**Selection among crystals that contain boron by minimum direct gap**

Target: minimum direct gap = 1.44 eV ± 0.20 eV. Candidates: 13 crystals that contain boron. Method: mBJ in VASP, one candidate per run. The geometries were taken from a prior relaxation with PBEsol. Known mean atomic mass of the candidates:

```
candidate  structure  mean atomic mass (u)
Al5BN6          P3m1                  19.1
GaBP2          P-4m2                  35.6
Al3BSb4         Amm2                  72.3
AlGa2BN4          Pm                  29.2
Al2BN3          Immm                  17.8
Al2BP3         I-4m2                  26.3
GaBN2            R3m                  27.1
AlBN2             Cm                  16.5
AlGa2BAs4         Pm                  59.6
AlB3As4        P-43m                  44.9
GaBN2           P3m1                  27.1
Al2InBN4        P3m1                  29.5
InBO3           R-3c                  34.7
```

For crystals that contain boron, earlier results indicate that the minimum direct gap is mostly smaller where the mean atomic mass is higher. The search uses this as a guide. Run 1: GaBN2 (P3m1), 4.21 eV. Since the value lies above the target, AlGa2BAs4 is chosen for its higher mean atomic mass of 59.6 u. It yields 0.85 eV. The value is below the target, which calls for a lower mean atomic mass. AlB3As4, at 44.9 u, gives 1.31 eV. With this result the crystal matches the target of 1.44 eV within the tolerance, and the search stops.